Sought among 10 crystals of space group P6/mmm: a formation energy of 0.3306 eV/atom, within 0.0300 eV/atom. Candidates are calculated one at a time with LDA in the unnamed plane-wave code. Known mean nearest-neighbour distances of the candidates, taken from earlier calculations, are listed below.

\begin{tabular}{lr}
\hline
candidate & mean nearest-neighbour distance (Å) \\
\hline
CuC6 & 1.544 \\
LaZn2 & 2.794 \\
ThAu2 & 2.878 \\
NiC6 & 1.537 \\
CeZn2 & 2.765 \\
CaZn2 & 2.703 \\
PdC6 & 1.562 \\
ThCu2 & 2.651 \\
ThCd2 & 3.013 \\
ThNi2 & 2.532 \\
\hline
\end{tabular}

Earlier results for crystals of space group P6/mmm show that a larger mean nearest-neighbour distance mostly goes with a lower formation energy. This guides the choice of candidates. Candidate 1 is ThCu2, with a formation energy of -0.1709 eV/atom. Since the result falls short, the next pick has a smaller mean nearest-neighbour distance: PdC6 at 1.562 Å, yielding 0.3466 eV/atom. This crystal is the one looked for, and the search ends here.